Calculations with LDA in Quantum ESPRESSO 7.5 determine the pressure at which the minimum direct gap of MgCdS2 (P3m1) comes to 1.92 eV, within 0.01 eV. Settings other than 0, 2, 4 and 8 GPa are not available.

At 0 GPa, the first result is 1.84 eV. The first run used an extreme setting and gave a value that is too low, which leaves settings on one side only. The next is 2 GPa, giving 1.92 eV. The target 1.92 eV is met within the tolerance, which ends the search after two runs.